This section looks for one among 11 crystals that contain arsenic with a maximum zone-centre phonon frequency without LO shift of 224 cm⁻¹, within 20 cm⁻¹. Candidates are calculated one at a time with PBEsol in the unnamed plane-wave code.

Earlier calculations give the volume per atom for every candidate. They are listed below.

| candidate | structure | volume per atom (Å³) |
|---|---|---|
| B3SbAsP | Cm | 14.100 |
| MoSiAs | P4/nmm | 15.079 |
| CaSiAs2 | I-42d | 23.347 |
| GaIn3Sb2As2 | P-4m2 | 29.864 |
| Al2GaBiAs2 | P3m1 | 25.626 |
| AlIn3BiAs3 | Amm2 | 28.976 |
| Ga7BAs8 | Pm | 21.281 |
| AlB2Sb2As | P3m1 | 19.560 |
| ZnAs | Pbca | 19.010 |
| Na3As | P6_3/mmc | 24.689 |
| Ta2AsP | P-6m2 | 16.219 |

Among crystals that contain arsenic, the volume per atom and the maximum zone-centre phonon frequency without LO shift mostly move in opposite directions. So a larger volume per atom points to a lower maximum zone-centre phonon frequency without LO shift. This guides the next choice.

MoSiAs is the first candidate. Its maximum zone-centre phonon frequency without LO shift is 454 cm⁻¹.

The result is too high. The next candidate is Ga7BAs8, with a larger volume per atom of 21.281 Å³. It gives 562 cm⁻¹.

Against the rule of thumb, Ga7BAs8 moved the result away from the target. So the volume per atom is only a rough guide. The search goes on. As the result is too high, GaIn3Sb2As2 was taken next because of its larger volume per atom, 29.864 Å³, and it gives 226 cm⁻¹.

This is the crystal that was looked for. The search ends here.